Question: which of 11 crystals of space group P2_1/m that contain nitrogen has a band gap of 1.484 eV, within 0.100 eV? The band gap is calculated with PBE in Quantum ESPRESSO 7.5, one candidate at a time.

Below is the formation energy for each candidate, taken from earlier calculations.

\begin{tabular}{lr}
\hline
candidate & formation energy (eV/atom) \\
\hline
Ti3CN2 & -1.4877 \\
Ge2SiN4 & -0.3765 \\
ZrHfTaN3 & -1.4701 \\
ScGaInN3 & -0.4884 \\
KH2N & -0.3535 \\
ZrHfNbN3 & -1.5178 \\
Hf2GeN4 & -0.9760 \\
Zr2HfN3 & -1.7589 \\
Si2GeN4 & -0.7321 \\
ZrSi2N4 & -1.0932 \\
BaSrZn2N2F2 & -1.4817 \\
\hline
\end{tabular}

Earlier results for crystals of space group P2_1/m that contain nitrogen show a trend. Those with a higher formation energy mostly have a larger band gap. This guides the choice.

The first candidate is Ge2SiN4. Its band gap comes out at 2.672 eV. Since the result is too high, the next candidate has a lower formation energy. This is Hf2GeN4, with -0.9760 eV/atom. Its result: 1.495 eV. This crystal matches the target 1.484 eV. The search stops after two runs.